The task is to find the shear strain between [11-20] and [1-100] at which ZnSiN2 (P3m1) has a minimum direct gap of 2.69 eV, to within 0.01 eV. The calculations use PBE0@PBE in GPAW 26.7.0. The crystal structures were relaxed beforehand with a different method, PBE. Our choice is restricted to 0, +0.75, +1.5 and +2.25 %, because these are the only settings at which a run can be done.

We begin with 0 %, which gives 2.74 eV. The first run used a setting at one end of the range, and its value came out too high. That leaves only settings on one side, so the next run uses +1.5 %, which gives 2.69 eV. This matches the target of 2.69 eV within the tolerance, so the search stops after two runs.